## Finding a crystal with a set work function among films with (110) faces that contain nitrogen

Runs with PBE in GPAW are used to find a crystal with a work function of 5.03 eV, within 0.08 eV. There are 10 films with (110) faces that contain nitrogen to choose from, and they are calculated one at a time. The following table gives the mean nearest-neighbour distance of each candidate. The values come from earlier calculations.

| candidate | crystal structure | film | mean nearest-neighbour distance (Å) |
|---|---|---|---|
| Al5As3N2(110) | – | 10 Å, N at the surface | 2.18 |
| AlN(110) | rock salt | 4.3 Å | 2.00 |
| Ti2N(110) | I4_1/amd | 5.9 Å | 1.99 |
| HfN(110) | rock salt | 11.3 Å | 2.22 |
| HfNbCN(110) | P4/mmm | 9.0 Å | 2.17 |
| Ti2CN(110) | P4/mmm | 8.6 Å | 2.08 |
| ZrHfN2(110) | P4/mmm | 9.1 Å | 2.20 |
| CoN(110) | zinc blende | 6.0 Å | 1.79 |
| B2SbN(110) | – | 8 Å, N at the surface | 1.73 |
| V2CN(110) | P4/mmm | 8.3 Å | 2.00 |

Among films with (110) faces that contain nitrogen, a larger mean nearest-neighbour distance mostly goes with a smaller work function. The search uses this to pick candidates.

A first calculation for B2SbN(110) yields a work function of 5.39 eV.

Too high a value calls for a larger mean nearest-neighbour distance. The next candidate is CoN(110), at 1.79 Å. The result is 5.05 eV.

This is within the tolerance. This crystal is the one sought.